Using SevenNet-l3i5 in SevenNet, we searched for the biaxial strain in the (001) plane at which the strain normal to the plane of MgHgS2 (P-4m2) equalled 3.0 % within 0.3 %. The available settings were -2, -1, +1 and +2 %, and no calculations were made between or beyond them.

A first run was made at +2 %. It gave -3.0 %.

Given a value that was too low, and given that a crystal that is stretched in a plane usually gets thinner across it, the search moved to +1 %. The calculation returned -1.5 %.

From the last two runs, a linear estimate put the target at about -2.0 %. The nearest setting we could use was -2 %. It gave 2.8 %.

The result was close enough to 3.0 %, within the tolerance, and the search stopped here.